The task is to find, among 10 crystals that contain tin, a crystal whose band gap is 0.857 eV within 0.100 eV. Each candidate is calculated in turn with HSE06@PBE, using GPAW. All calculations start from structures that had been relaxed with PBEsol.

Known values of the mean atomic mass for the candidates are listed here.

| candidate | mean atomic mass (u) |
|---|---|
| GeSnC2 (Cm) | 53.84 |
| CdSn2PbS4 (C2/m) | 85.66 |
| Na2SnSe3 (P-1) | 66.93 |
| Si2GeSnO8 (C2) | 31.29 |
| Sn2CO2 (I-4m2) | 56.29 |
| Hf3SnSe8 (P-4) | 107.16 |
| SiGeSn2O8 (P-4m2) | 38.84 |
| Sn2Pb4P2O13 (Imm2) | 63.63 |
| Mg2SiSnN4 (Ama2) | 31.43 |
| MgSn4O5 (P6_3mc) | 57.91 |

Guide for the search: in earlier results for crystals that contain tin, a higher mean atomic mass mostly came with a smaller band gap.

The calculation for GeSnC2, the first candidate, gives 2.860 eV.

This is too high, so the next candidate has a higher mean atomic mass: CdSn2PbS4, at 85.66 u. It gives 0.751 eV.

Below the target: the next choice is Sn2Pb4P2O13, with a lower mean atomic mass of 63.63 u, giving 1.992 eV.

Too high, so we move to a higher mean atomic mass. For Na2SnSe3, with 66.93 u, the result is 1.973 eV.

The search ends without a match. From the results so far and the rule that guided the search, the wanted crystal should have a mean atomic mass between 66.93 u and 85.66 u. None of the untried candidates falls in that range. The closest result is that of CdSn2PbS4, with 0.751 eV.